Which of 12 tin vacancies in crystals that contain tin has a defect formation energy of 2.725 eV, within 0.100 eV? We answer this by calculating candidates one by one with PBEsol in GPAW 26.7.0. The following table gives the outward shift of the neighbours of the candidates, as found in earlier calculations.

\begin{tabular}{lrrr}
\hline
candidate & crystal structure & defect & mean outward shift of neighbours (Å) \\
\hline
SiGe2Sn & P3m1 & Sn vacancy, cell of 35 atoms & -0.657 \\
Si4Ge3Sn2C3 & P3m1 & Sn vacancy (4-fold site), cell of 35 atoms & 0.244 \\
Ge5Sn & Cm & Sn vacancy (site 2 of 2), cell of 35 atoms & -0.522 \\
Si5Sn3 & Cmm2 & Sn vacancy (next to 3 Si and 1 Sn), cell of 31 atoms & -0.431 \\
Si4Ge3Sn & Pmm2 & Sn vacancy, cell of 31 atoms & -0.448 \\
SiGe7Sn4 & P3m1 & Sn vacancy (site 2 of 4), cell of 35 atoms & -0.644 \\
SnPb2Se3 & P-3m1 & Sn vacancy, cell of 23 atoms & -0.005 \\
FeRu2Sn & Heusler & Sn vacancy, cell of 31 atoms & -0.169 \\
SnPbO3 & cubic perovskite & Sn vacancy, cell of 39 atoms & 0.033 \\
K4SnTe4 & P-43m & Sn vacancy, cell of 35 atoms & 0.522 \\
Si2GeSn & Pmm2 & Sn vacancy, +1.5\% biaxial strain in the (001) plane, cell of 31 atoms & -0.422 \\
SiGe4Sn & C2 & Sn vacancy, cell of 23 atoms & -0.165 \\
\hline
\end{tabular}

Earlier results help here. Among tin vacancies in crystals that contain tin, those whose outward shift of the neighbours is larger mostly have a defect formation energy that is higher, and this guides the choice.

A first calculation for the Sn vacancy in Si5Sn3 yields a defect formation energy of 2.168 eV. The result is too low. Following the rule of thumb, we pick the Sn vacancy in Si2GeSn, which has a larger outward shift of the neighbours of -0.422 Å, and obtain 2.682 eV. It matches the target of 2.725 eV, and the search stops with this crystal.